Here the task is to find the biaxial strain in the (0001) plane that brings the strain normal to the plane of MgTe (wurtzite) to -1.22 %, with a tolerance of 0.10 %. The runs are done with PBE in VASP 6.6.1. My calculations are limited to the following settings: -1.5, -0.75, +0.75 and +1.5 %.

At -1.5 % I obtain 1.25 %. The value so far is too high. Since a crystal that is stretched in a plane usually gets thinner across it, I move to -0.75 %, which gives 0.63 %. From a straight line through the two latest points I estimate about +1.49 %. So I run at +1.5 %, the nearest setting available, and find -1.24 %. That is within the tolerance, so I stop here.